Sought here is the biaxial strain in the (0001) plane that gives In5Sb4As (R3m) a mean nearest-neighbour distance of 2.7864 Å within 0.0010 Å. The values come from PET-MAD-S 1.6 in UPET. At settings other than 0, +1.5, +3 and +4.5 %, no runs can be done.

Starting at +3 % yields 2.7921 Å. The value so far is too high. Since stretching a crystal usually moves its atoms apart, the next run moves to 0 %, which gives 2.7701 Å. Between 0 % and +3 % the target is crossed. A run at +1.5 %, in between, gives 2.7857 Å. This falls within the tolerance, so the search for 2.7864 Å ends with three runs. By interpolation, the setting for exactly 2.7864 Å is roughly +1.66 %.

For reference, every run from the steps above is collected here, in order.

```
strain (%),mean nearest-neighbour distance (Å)
3,2.7921
0,2.7701
1.5,2.7857
```